### Setting the volume per atom of Ni3IrRu4 (Fmm2) by varying the biaxial strain in the (010) plane

Using UPET with PET-OMat-S, runs at several settings were made to find the biaxial strain in the (010) plane at which the volume per atom of Ni3IrRu4 (Fmm2) is 12.72 Å³, within 0.02 Å³. Only the settings -3, -2, -1 and 0 % were available for the runs.

Starting at 0 %, the calculation returns 12.90 Å³.

It is known that stretching a crystal usually gives it more volume. As the current value was too high, this pointed towards −2 %, and that run returned 12.57 Å³.

From a linear estimate based on the last two runs, the target should be reached at about −1.1 %. Running at the nearest available setting, −1 %, gives 12.73 Å³.

Since this result lies within the tolerance, the search was complete after three runs.